Using PET-OMat-S in UPET 0.3.1, I look for the biaxial strain in the (001) plane at which Al2InN3 (I-4m2) reaches an isotopically pure lattice thermal conductivity at 300 K of 98 W/(m K), within 1 W/(m K). I can run calculations only at the following settings: -4.5, -3, -1.5 and 0 %.

Run one, at 0 %: 84 W/(m K). My first run used the setting at one end of the range, and its result came out too low. That leaves only settings on one side, so I ran -3 % next, which gives 95 W/(m K). Drawing a straight line through the last two results puts the target near -3.8 %. At -4.5 %, the nearest setting, I obtain 98 W/(m K). The value is close enough to 98 W/(m K), so I end the search after three runs.